# Finding the pressure that gives Lu2ScAlO6 (I4/m) a chosen lattice parameter a

What pressure gives Lu2ScAlO6 (I4/m) a lattice parameter a of 5.33 Å, within 0.01 Å? r2SCAN calculations in VASP 6.6.1 provide the answer. The choice is limited to 0, 3, 6 and 9 GPa, since runs are possible only there.

Starting at 0 GPa, the value is 5.37 Å. 6 GPa comes next and gives 5.30 Å. It was chosen because the value so far is too high and pressure usually shortens the lattice parameters.

A straight line through the last two runs reaches the target at about 3.4 GPa. The nearest available setting, 3 GPa, gives 5.34 Å. The result is within the tolerance, and no further run is needed.